Calculations with PBEsol in VASP 6.6.1 are made one candidate at a time, to find which of 8 films that contain phosphorus has an ionisation energy of 5.0 eV, within 0.1 eV.

Each candidate's mean nearest-neighbour distance has been calculated before, and the values are listed below.

```
candidate,crystal structure,film,mean nearest-neighbour distance (Å)
AsP(11-20),R3m,5.4 Å,2.275
Ba2TlPCl2(11-20),P-6m2,8.9 Å,2.987
Al4GaP5(100),Imm2,3.9 Å,2.290
AlInAsP(100),Pmn2_1,8.2 Å,2.416
Ga2PN(100),Pmn2_1,3.5 Å,1.946
GaTlAsP(11-20),R3m,8.3 Å,2.420
BaLiGaP2(100),I-4m2,4.0 Å,2.462
MgSiP2(110),I-42d,4.1 Å,2.234
```

Guided by earlier results for films that contain phosphorus, the search relies on the finding that those with a larger mean nearest-neighbour distance mostly show a lower ionisation energy. First up is Al4GaP5(100), with a result of 5.9 eV. Too high, then. Next is BaLiGaP2(100), whose mean nearest-neighbour distance of 2.462 Å is larger, and it yields 3.6 eV. Joining the last two results with a straight line points to a mean nearest-neighbour distance of roughly 2.357 Å. That makes AlInAsP(100), with 2.416 Å, the next choice. It returns 5.4 eV. Above the target, then. Next in line is GaTlAsP(11-20), chosen for its larger mean nearest-neighbour distance of 2.420 Å, and it gives 5.0 eV. This crystal fits, and the search ends here.